Tuning the lattice parameter a of Sc6FeSb2 (P-62m) by share of Sc replaced by Hf

The aim is to find the share of Sc replaced by Hf at which the lattice parameter a of Sc6FeSb2 (P-62m) reaches 7.5581 Å, within 0.0050 Å. This is determined from PBEsol calculations in VASP 6.6.1. Results can be obtained for 0, 16.7, 66.7, 83.3 and 100 %, and for no setting in between or beyond.

The first run, at 66.7 %, gives 7.5841 Å.

Since the result is too high and the direction of change is unknown from one point, a run at 100 % is added. It yields 7.6695 Å.

The last step went the wrong way, so the next run is at 16.7 %, on the other side. It gives 7.5783 Å.

The change was in the right direction but too small. A run further on, at 0 %, gives 7.5611 Å.

This is within the tolerance, and the search ends here.